Candidates from 9 crystals that contain niobium are calculated one by one with WC in Quantum ESPRESSO 7.5 until one has a Fermi velocity of 3.2 ×10⁵ m/s within 0.1 ×10⁵ m/s. All crystal structures were relaxed beforehand with PBE. The known mean atomic mass of the candidates is as follows:

| candidate | structure | mean atomic mass (u) |
|---|---|---|
| NbMn | Cmmm | 74 |
| NbC | WC type | 52 |
| NbAlNiCu | P4mm | 61 |
| TaNbP2 | P3m1 | 84 |
| NbP | WC type | 62 |
| ZrNbCN | R3m | 53 |
| TiNbCu2 | Pmm2 | 67 |
| TaNbN2 | P3m1 | 75 |
| NbN | rock salt | 53 |

Earlier results for crystals that contain niobium show that those with a higher mean atomic mass mostly have a lower Fermi velocity, which guides the choice.

The first candidate, NbN, gives 8.7 ×10⁵ m/s. Being too high, the result calls for a higher mean atomic mass. TaNbP2, with 84 u, gives 2.0 ×10⁵ m/s. From the last two results, a straight line suggests a mean atomic mass of about 78 u. TaNbN2, with 75 u, is nearest among the rest and gives 3.3 ×10⁵ m/s. It is thus the crystal sought, identified after three runs.